### Matching a Young's modulus within crystals that contain copper

Among 13 crystals that contain copper, one with a Young's modulus of 26.9 GPa (tolerance 4.0 GPa) is wanted. Candidates are calculated singly with PET-OMat-S in UPET 0.3.1. The volume per atom of each candidate is known from earlier calculations:

| candidate | volume per atom (Å³) |
|---|---|
| AlCuPd2 (I4/mmm) | 13.9 |
| NbGaCu4O8 (I-4m2) | 12.1 |
| HfCu (CsCl type) | 16.9 |
| Al3NiCuPt (P4mm) | 13.4 |
| InCuSn (half-Heusler) | 22.0 |
| Al3CoNiCu (P3m1) | 12.3 |
| MgCu2SiS4 (I-42m) | 18.9 |
| AlNiCuW (P4mm) | 13.0 |
| CoCu6Pt (P-6m2) | 12.3 |
| AlCuAg2 (Cm) | 15.5 |
| InCuSe2 (I-42d) | 25.4 |
| SrCuSb (half-Heusler) | 26.2 |
| Ca2CuGe (Amm2) | 25.0 |

For crystals that contain copper, earlier results link a larger volume per atom to a lower Young's modulus in most cases. This trend guides which candidate is tried next. First, AlCuAg2 is calculated, giving a Young's modulus of 86.9 GPa. That is too high, so a crystal with a larger volume per atom comes next: InCuSn, with a volume per atom of 22.0 Å³. It gives 51.4 GPa. Since the value is too high, we choose Ca2CuGe, whose volume per atom is larger at 25.0 Å³. The result is 51.1 GPa. Too high. The next candidate, SrCuSb, has a larger volume per atom of 26.2 Å³ and gives 28.3 GPa. With this result, the sought crystal is found and the search is complete.